Searching among crystals that contain aluminium for a chosen minimum optical phonon frequency

Suppose we need a crystal with a minimum optical phonon frequency of 136 cm⁻¹, within 4 cm⁻¹, from a set of 11 crystals that contain aluminium. Calculations with PET-OMat-S in UPET 0.3.1 are done for one candidate after another. We begin from the bulk modulus of each candidate, known from earlier calculations and shown in the table below.

| candidate | bulk modulus (GPa) |
|---|---|
| Al5GaAs3N3 (P3m1) | 92.53 |
| Nb3Al5 (Pmmm) | 131.58 |
| ScAlP2 (P3m1) | 67.11 |
| CaYAl8 (Cmmm) | 62.32 |
| TiAl2Ag (Heusler) | 98.04 |
| Al5InSb4As2 (Cm) | 50.92 |
| Al3NiPt (P3m1) | 139.81 |
| Al5Cu4Au (C2/m) | 109.73 |
| Al10CoMo (R-3) | 114.91 |
| Al3Ga3Sb4As2 (Cm) | 50.45 |
| Al3In2As3P2 (R3m) | 63.21 |

Earlier results for crystals that contain aluminium show that those with a higher bulk modulus mostly have a higher minimum optical phonon frequency. This guides the choice of the next candidate. For Al5GaAs3N3, the first candidate, the result is 50 cm⁻¹. That falls short, so a crystal with a higher bulk modulus is next. For Al3NiPt, with a bulk modulus of 139.81 GPa, we find 142 cm⁻¹. The last two results, taken along a straight line, point to a bulk modulus of about 136.73 GPa. Among those left, Nb3Al5 with 131.58 GPa is nearest, and it gives 136 cm⁻¹. That settles the search: this crystal is the one that was looked for.